For WMoTe2Se2 (P-6m2), the task is to locate the biaxial strain in the (0001) plane that gives a band gap of 0.369 eV, with a tolerance of 0.010 eV. The runs are done with LDA in Quantum ESPRESSO 7.5. The crystal structures used here had been relaxed beforehand with r2SCAN+D3(BJ). It is worth keeping in mind that the runs are limited to a fixed set of settings, namely -0.5, 0, +0.5 and +1 %.

A first calculation at 0 % yields 0.390 eV. We are above the target, and with only one run the way forward is not clear. At -0.5 % the value is 0.445 eV. The direction was wrong, and we switch to +1 %, on the other side. There the value is 0.290 eV. Since the results at 0 % and +1 % bracket the target, we choose +0.5 %, which lies between them, and obtain 0.339 eV. The settings 0 % and +0.5 % are neighbours in the available range, and the target of 0.369 eV lies between their results, yet neither result falls within the tolerance. The closer of the two is 0 %, with 0.390 eV. A straight line between the two results reaches the target at about +0.21 %.